I sought, among 10 crystals that contain gallium, a crystal with a band gap of 1.44 eV within 0.10 eV. The band gap was computed with WC in SIESTA 5.4.2, one candidate at a time. The geometries come from an earlier relaxation with PBEsol. The candidates and their known mean atomic masses are as follows.

```json
[
  {"candidate": "ScGaN2", "structure": "R-3m", "mean atomic mass (u)": 35.7},
  {"candidate": "Sc4AlGaN6", "structure": "Cmmm", "mean atomic mass (u)": 30.0},
  {"candidate": "Al2Ga2GeO8", "structure": "C2/m", "mean atomic mass (u)": 30.3},
  {"candidate": "Lu2GaInSe6", "structure": "P-6m2", "mean atomic mass (u)": 100.8},
  {"candidate": "Sc3AlGaBN6", "structure": "Cm", "mean atomic mass (u)": 27.2},
  {"candidate": "Sc3AlGa2N6", "structure": "Cm", "mean atomic mass (u)": 32.1},
  {"candidate": "AlGaPt10P2", "structure": "Pmmm", "mean atomic mass (u)": 150.7},
  {"candidate": "Ga6Sb2As3P", "structure": "P1", "mean atomic mass (u)": 76.5},
  {"candidate": "AlGaSbAs", "structure": "P3m1", "mean atomic mass (u)": 73.3},
  {"candidate": "GaIn3P4", "structure": "P-43m", "mean atomic mass (u)": 67.3}
]
```

To choose among the candidates, I rely on a trend seen in earlier results for crystals that contain gallium: where the mean atomic mass is higher, the band gap is mostly smaller. A first calculation, for Sc3AlGaBN6, gives 1.86 eV. Too high. The next choice is therefore ScGaN2, with a higher mean atomic mass of 35.7 u. Its result is 1.37 eV. The search is over: this is the crystal that meets the target of 1.44 eV.